**Selection of a crystal with a given shear modulus from a set of crystals of space group P4/mmm**

Calculations with SevenNet-l3i5 in SevenNet 0.13.0 are used to find, among 10 crystals of space group P4/mmm, a crystal whose shear modulus equals 32 GPa to within 2 GPa. Only one candidate is calculated at a time.

For each candidate, the mean nearest-neighbour distance has been obtained in earlier calculations. These values are collected in the table below.

```
candidate	mean nearest-neighbour distance (Å)
LiCuI2	2.9106
Al2GaF9	1.8335
AlCu2Rh	2.5538
TiVPb2O6	2.1251
Mg2TeS	2.7968
Fe2CoPt	2.6012
VCrN2	2.0416
Ba2NbFeO6	2.1788
MnNi6Pt	2.4914
Sc2TaNbRu4	2.7578
```

In earlier results for crystals of space group P4/mmm, the mean nearest-neighbour distance and the shear modulus mostly change in opposite directions. This relation, limited to crystals of space group P4/mmm, served as a guide in the search.

The search is started with LiCuI2, which gives 11 GPa.

With the result below the target, AlCu2Rh is selected next for its smaller mean nearest-neighbour distance of 2.5538 Å. This yields 46 GPa.

The straight line through the latest two results reaches the target near a mean nearest-neighbour distance of 2.6965 Å. Sc2TaNbRu4, whose mean nearest-neighbour distance of 2.7578 Å is the closest of the remaining candidates, is calculated next and gives 51 GPa.

The result for Sc2TaNbRu4 moved away from the target, contrary to the rule of thumb, so the mean nearest-neighbour distance alone does not determine the outcome. The search is continued. As the value exceeds the target, a candidate with a larger mean nearest-neighbour distance is chosen, namely Mg2TeS (2.7968 Å), which yields 31 GPa.

This crystal is thus the one sought, and no further candidates were calculated. In total, four runs were made.